**Finding the biaxial strain in the (0001) plane that gives Rh2O3 (R-3c) its wanted band gap**

We ask at which biaxial strain in the (0001) plane the band gap of Rh2O3 (R-3c) reaches 0.371 eV, within 0.010 eV, and answer this with calculations using PBE in VASP. Runs are available at 0, +1, +2 and +3 % and at no other settings.

Starting at 0 %, we find 0.567 eV. With the first run at the edge of the range and its value too high, every remaining candidate lies on one side. The search turns to +1 % and obtains 0.463 eV.

Drawing a straight line through the two latest results puts the target near +1.9 %. At +2 %, the closest setting on offer, the result is 0.366 eV. This meets the target of 0.371 eV within the tolerance, so no further runs are needed.